Finding the biaxial strain in the (0001) plane that gives MgZnSiGeO6 (R3) the wanted strain normal to the plane

To find out at which biaxial strain in the (0001) plane the strain normal to the plane of MgZnSiGeO6 (R3) equals 0.72 % within 0.20 %, a series of PBE runs was made in the unnamed plane-wave code. Keep in mind that results exist only at -3, -1.5, +1.5 and +3 %.

We start at +3 %, which gives -1.52 %. So far the result is too low. We know that a crystal that is stretched in a plane usually gets thinner across it, so the search moves to -1.5 %. That run gives 0.82 %.

This lands within the tolerance around the target of 0.72 %, so no further runs are needed. Between the runs, an interpolated estimate for exactly 0.72 % is about -1.31 %.